The question here is which of 10 crystals of space group Fm-3m has a band gap of 1.3 eV, within 0.1 eV. We calculate the band gap one candidate at a time, with rSCAN in VASP 6.6.1. Earlier calculations give the formation energy of all candidates, collected in the following table.

| candidate | formation energy (eV/atom) |
|---|---|
| HfB12 | -0.21 |
| NaLaZr2O6 | -3.39 |
| NaTlCl3 | -1.20 |
| BaSrZr2O6 | -3.63 |
| ZrSnPb2O6 | -2.18 |
| NaLaTi2O6 | -3.35 |
| ZrB12 | -0.24 |
| CsTlCl3 | -1.53 |
| K2NbVO6 | -2.51 |
| VMo3 | -0.11 |

The search draws on a trend seen in earlier results for crystals of space group Fm-3m: a higher formation energy mostly comes with a smaller band gap. Our first calculation is for BaSrZr2O6, with a result of 3.8 eV. The result is above the target. Next is NaTlCl3, whose formation energy is higher at -1.20 eV/atom, and it comes out at 1.1 eV. A straight line through the last two results puts the target at a formation energy of about -1.38 eV/atom. Of the candidates left, CsTlCl3 comes nearest with -1.53 eV/atom, and it gives 1.2 eV. This is the crystal we were looking for, and the search ends here.